Runs with EAM in LAMMPS were carried out on Nb (bcc) to find the pressure that gives a volume per atom of 18.077 Å³, within 0.060 Å³. The choice of setting is confined to 0, 3, 6 and 12 GPa, as runs cannot be performed anywhere else.

A first run was made at 6 GPa, giving 17.482 Å³.

It is known that pressure lowers the volume per atom. As the current value is too low, 0 GPa is chosen for the next run, and a value of 18.098 Å³ is obtained.

As the target is reached within the tolerance, the search is stopped. Two runs were made in all.

By interpolation between the runs, a value of exactly 18.077 Å³ is expected at about 0.20 GPa.